Target: a lattice parameter c of 7.7676 Å (tolerance 0.0070 Å) for YInMoSnS8 (I-4m2), adjusted through the pressure. Method: PBEsol, VASP. Within this data set, the setting takes the values 0, 1.5, 3 and 4.5 GPa only.

The first run, at 0 GPa, gives 7.9047 Å. The value obtained so far is too high, and pressure usually shortens the lattice parameters. The search therefore moved to 3 GPa, where the result is 7.8113 Å. A straight line through the last two runs reaches the target at about 4.4 GPa. The nearest available setting is 4.5 GPa, which gives 7.7702 Å. With this result inside the tolerance, the search is complete. It required three runs.